This section asks one question. What strain along [001] under uniaxial stress gives TaAl (P4/mmm) a volume per atom of 16.49 Å³, within 0.01 Å³? Runs with PBEsol in GPAW 26.7.0 settle it. Only the settings -1, 0, +1 and +2 % are available for runs.

The first run, at 0 %, gives 16.42 Å³.

The value so far is too low. It is known that stretching a crystal usually gives it more volume. The next run therefore used +2 % and gave 16.58 Å³.

The last two runs define a straight line. It meets the target near +0.9 %. The nearest setting we can use is +1 %, which gives 16.49 Å³.

The value falls within the tolerance. The search took three runs in all.

The following table gives every run, in the order of calculation.

```
strain (%),volume per atom (Å³)
0,16.42
2,16.58
1,16.49
```